At which shear strain between [001] and [100] does the mean nearest-neighbour distance of ZrTi2O (Cmmm) come to 2.2326 Å, within 0.0009 Å? We answer this with PBE runs in VASP. The only settings we can calculate are 0, +1.8, +3.6 and +5.4 %.

Starting point +5.4 %. Result: 2.2302 Å. Since the first run already uses an extreme setting and its value is too low, the search can only move one way. +3.6 % is next and gives 2.2348 Å. No setting meets the target. The neighbouring settings +3.6 % and +5.4 % bracket 2.2326 Å, yet both miss the tolerance. +3.6 % comes closest at 2.2348 Å, and linear interpolation puts the target near +4.5 %.